## A search over biaxial strain in the (001) plane for a target volume per atom in Sn (I4_1/amd)

This protocol describes a search for the biaxial strain in the (001) plane at which the volume per atom of Sn (I4_1/amd) equals 27.377 Å³ within 0.060 Å³. All runs use PBEsol in SIESTA. The runs can only be carried out at the following settings: -1, 0, +1 and +2 %.

The first run, at -1 %, gives 26.998 Å³.

Known from physics: stretching a crystal usually gives it more volume. With the current value too low, the search moves to 0 % and obtains 27.377 Å³. Since this value is within the tolerance, we stop here, after two runs.